We want to know at which biaxial strain in the (001) plane the in-plane stress of BeO (P4_2/mnm) reaches 6.472 GPa, within 0.700 GPa. We answer this with PBEsol+D3 calculations in SIESTA 5.4.2. Runs are available at -2, -1, +1 and +2 % and at no other settings.

Starting at -1 %, we get a result of -3.917 GPa. The value obtained so far is too low. Since more stretching needs more tensile stress, the next run uses +2 %, which gives 6.938 GPa.

That is within the tolerance, and the search stops here, after two runs in total. An interpolation between the runs suggests that the value would be exactly 6.472 GPa at about +1.87 %.